Of 12 crystals of space group Cm, which reaches a band gap of 2.3 eV, within 0.1 eV? Calculations with PBE+D3 in CP2K 2026.2 answer this, one candidate at a time. Earlier calculations provide the volume per atom listed below for each candidate.

| candidate | volume per atom (Å³) |
|---|---|
| Bi2Sb2Se3S3 | 26.734 |
| BiSb3S6 | 24.960 |
| AlIn2AsP2 | 25.002 |
| Bi3SbTe3S3 | 30.266 |
| MgZn3S4 | 20.432 |
| MgZn3O4 | 12.276 |
| GaIn4Sb3As2 | 31.847 |
| Bi3SbTe3Se2S | 31.124 |
| MgZn3Se4 | 23.758 |
| Al4GaInN6 | 11.518 |
| Si7Ge3C4 | 14.199 |
| MgZn3Te4 | 30.029 |

Among crystals of space group Cm, those with a larger volume per atom have mostly had a smaller band gap in earlier results, and the search uses this. For MgZn3Se4, the first candidate, the band gap is 1.4 eV. The value lies below the target, so Si7Ge3C4 is chosen for its smaller volume per atom, 14.199 Å³. It yields 0.0 eV. Against the rule of thumb, Si7Ge3C4 moved the result away from the target. The volume per atom does not decide alone. We fell short, so next comes Al4GaInN6, whose volume per atom of 11.518 Å³ is smaller. Its result is 2.4 eV. That is close enough to the target, and this crystal is the one looked for.